At which pressure does the minimum direct gap of PbTiO3 (P4mm) reach 1.625 eV, within 0.040 eV? Calculations with PBE in FLEUR MaX-R8.1 answer this. The crystal structures had been relaxed with PBEsol before these calculations. The available settings are 0, 5, 10 and 20 GPa. No others can be used.

First, a run at 0 GPa. It gives 2.233 eV.

The search started from an extreme setting. That run gave a value that was too high. All remaining settings therefore lie on one side. The next choice was 5 GPa, which gave 1.801 eV.

The direction was right, the step too short. A run at 10 GPa goes further and gives 1.652 eV.

This matches the target within the tolerance, so the search ends after three runs.